Target: an electron affinity of 4.02 eV, within 0.06 eV, among 11 single layers. Each candidate is calculated in turn with PBEsol in GPAW 26.7.0. The calculations use structures relaxed with PBE.

From earlier calculations, the candidates have the following band gaps.

```
candidate    band gap (eV)
Zr2Hf2Se3S5          0.714
BiSbSe3              0.513
ZrSeS                0.407
WMo2S6               1.601
Al3Se2S              1.913
SbN                  1.725
ZrTiPtS6             0.870
GaS                  2.344
MgCdHg2Br8           2.152
ScFeCl6              0.782
GaSb3Te4Se2          0.559
```

Among single layers, a larger band gap has mostly gone with a smaller electron affinity in earlier results. The search uses this as a guide. The first candidate is ZrSeS, with an electron affinity of 5.43 eV. Since the value exceeds the target, WMo2S6 follows, with a larger band gap (1.601 eV) and a result of 4.33 eV. A straight line through the last two results puts the target at a band gap of about 1.937 eV. Of those left, Al3Se2S comes nearest (1.913 eV) and gives 4.03 eV. The result meets the target of 4.02 eV within tolerance, and the search ends with this crystal after three runs.